Using PBE+D3(BJ) in VASP, candidates from 12 crystals of two elements are calculated one after another until one has a static permittivity of 11.3, within 0.2. Known band gap of the candidates, from earlier calculations, is listed below.

```
candidate	structure	band gap (eV)
PtO2	CdI2 type	1.309
AlAs	wurtzite	1.712
MgCl2	fluorite	3.406
MgI2	P6_3mc	3.371
BN	wurtzite	5.179
SbCl3	R-3	3.354
PI3	R-3	1.941
CsBr	CsCl type	4.458
BaI2	CdI2 type	3.476
GaN	wurtzite	1.853
AlN	wurtzite	4.239
GaP	zinc blende	1.593
```

Earlier results show a pattern for crystals of two elements. Those with a larger band gap mostly have a lower static permittivity, which guides the next pick.

1. First: SbCl3, with a static permittivity of 8.4.
2. Below the target. A smaller band gap is tried with PI3 (1.941 eV), which gives 10.3.
3. That is too low, so a crystal with a smaller band gap is next: AlAs, at 1.712 eV. It gives 11.2.

The match to 11.3 identifies this crystal as the one sought. Three runs were made in all.